Among 10 crystals of four elements, we look for a crystal whose band gap equals 1.14 eV within 0.20 eV. Each candidate is calculated in turn with SCAN in GPAW. A relaxation with PBEsol provides the crystal structures used here. The table below lists the mean atomic mass of each candidate, which is known beforehand.

| candidate | mean atomic mass (u) |
|---|---|
| Ga3In3As4P2 (Cm) | 76.27 |
| SrCaTi2O6 (Amm2) | 31.94 |
| LaYAl2O6 (I-42m) | 37.78 |
| AlInAsP (R3m) | 61.92 |
| MgZn2SeS2 (P3m1) | 49.69 |
| LuNbSi2O8 (I-4m2) | 37.67 |
| MgZnHF3 (Cmcm) | 24.61 |
| SrCaC2O6 (R-3) | 24.77 |
| ZrHfSi2O8 (I-4m2) | 37.82 |
| Sr2ZrTiO6 (I4/m) | 41.03 |

Among crystals of four elements, a higher mean atomic mass mostly goes with a smaller band gap in earlier results. We use this trend to choose the next candidate. For ZrHfSi2O8, the first candidate, we obtain a band gap of 5.45 eV. Being above the target, this points to a crystal with a higher mean atomic mass, and Ga3In3As4P2, at 76.27 u, yields 0.27 eV. This is too low, so we turn to a crystal with a lower mean atomic mass: AlInAsP, with 61.92 u, gives 1.21 eV. With this result, the search finds the crystal that matches the target of 1.14 eV.